Our aim was to locate the pressure at which Zn3FeC4 (Immm) has a mean nearest-neighbour distance of 1.7533 Å, allowing a deviation of 0.0010 Å, and we did this through a series of PBEsol calculations in VASP. The calculations could only be carried out at 0, 4, 8 and 12 GPa, so the answer has to be read from these settings.

The search opened with a run at 0 GPa, which gave 1.7610 Å. Since pressure usually brings the atoms closer together, and the value found so far was too high, the search shifted to 8 GPa, where the result was 1.7450 Å. Following a straight line through the previous two results, we expected to meet the target at about 3.8 GPa. The closest available setting, 4 GPa, gave 1.7527 Å. That is close enough to the target of 1.7533 Å, and no further runs were needed.